Finding the share of Sb replaced by As that gives AlGa2In2Sb5 (Cm) a wanted lattice parameter c

Using PBE in VASP, the lattice parameter c of AlGa2In2Sb5 (Cm) is calculated at several values of the share of Sb replaced by As until it comes to 10.75 Å, within 0.04 Å. Only the following settings can be run: 0, 40, 60, 80 and 100 %.

Run 1 is at 80 %. It gives 10.38 Å. The result lies below the target. To find the direction, a second point is calculated at 40 %. It gives 10.76 Å. The result falls within the tolerance. No further runs are needed.